The aim is to find the pressure at which the maximum zone-centre phonon frequency without LO shift of PdO (P4_2/mmc) reaches 608.66 cm⁻¹, within 3.00 cm⁻¹. This is determined by calculations with PBEsol in VASP. Calculations are available only at the following settings: 0, 5, 10 and 15 GPa.

The first run, at 5 GPa, gives 627.61 cm⁻¹.

The value is too high. One run does not indicate the direction, so a second run follows at 10 GPa, giving 645.35 cm⁻¹.

The linear estimate from the last two runs is about −0.3 GPa. The run is made at 0 GPa, the nearest available setting, and gives 606.65 cm⁻¹.

This meets the target within the tolerance. In total, three runs were needed.